## Screening crystals of three elements for a wanted band gap

Search over 11 crystals of three elements for a band gap of 1.575 eV within 0.100 eV. Method: PBE+U in VASP 6.6.1, one candidate per run. All structures had been relaxed with PBE first.

Known mean atomic mass of each candidate:

```
candidate	structure	mean atomic mass (u)
Zn2Cd3S5	R3m	62.8
ZnCo3F8	P2/m	32.8
Ta2NbO6	P-3m1	61.2
HfTiO2	P-6	64.6
Zr2NbO6	P-3m1	41.3
ZrSi2O6	C2	27.0
GdLuIn2	Heusler	140.5
LiCoF4	I4_1/amd	23.6
InAgO2	P6_3/mmc	63.7
MgMnSe2	P-4m2	59.3
Be2Cd3S5	R3m	51.6
```

Guide: for crystals of three elements, earlier results show a smaller band gap mostly where the mean atomic mass is higher. For GdLuIn2, tried first, the band gap comes out at 0.000 eV. Too low, hence HfTiO2, with mean atomic mass 64.6 u, which is lower. It gives 0.000 eV. The result is too low. ZnCo3F8, with the lower mean atomic mass of 32.8 u, follows and gives 3.609 eV. A linear estimate places the target near a mean atomic mass of 50.7 u. Of the remaining candidates, Be2Cd3S5 (51.6 u) is closest and yields 1.610 eV. The result meets 1.575 eV within the tolerance, and this crystal is the one looked for.